**A crystal among crystals of space group P2_1/c with the target band gap**

To find which of 11 crystals of space group P2_1/c has a band gap within 0.100 eV of 0.588 eV, I calculated the candidates in turn with rVV10, using the unnamed code. Earlier calculations give the volume per atom for each candidate, as follows:

| candidate | volume per atom (Å³) |
|---|---|
| SiS2 | 23.12 |
| C5Cl4 | 17.75 |
| CdH6C2 | 10.31 |
| C5Br4 | 20.95 |
| H3C4S | 11.42 |
| PdSeS | 21.29 |
| PbHCl2 | 26.19 |
| H2SeC4N | 12.27 |
| SnHCl2 | 24.46 |
| H4CSN2 | 11.64 |
| C5F4 | 11.99 |

Among crystals of space group P2_1/c, a larger volume per atom has mostly gone with a smaller band gap in earlier results. I let that steer which candidate to try.

For CdH6C2, my first calculation, I got 3.465 eV.

The result exceeded the target, and a candidate with a larger volume per atom was chosen, SnHCl2 at 24.46 Å³. This gave 2.788 eV.

Too high. Next I took PbHCl2, whose volume per atom is larger (26.19 Å³), and got 0.631 eV.

So this is the crystal I was looking for, and I stopped after three runs.